## Setting the density of Ni3Pt (Cu3Au type) with the biaxial strain in the (001) plane: a worked example

Our task concerns Ni3Pt (Cu3Au type). We look for the biaxial strain in the (001) plane at which its density is 12.580 g/cm³, within 0.010 g/cm³. The calculations use PET-OMat-S and run in UPET. Keep in mind that only a few settings are available. They are 0, +0.75, +1.5 and +2.25 %.

Let us start with 0 %. The result is 12.723 g/cm³. The current value is too high. Here the physics helps, since stretching a crystal usually lowers its density. The next setting is therefore +1.5 %. It gives 12.578 g/cm³. The result is close enough to the target of 12.580 g/cm³. We can stop the search now.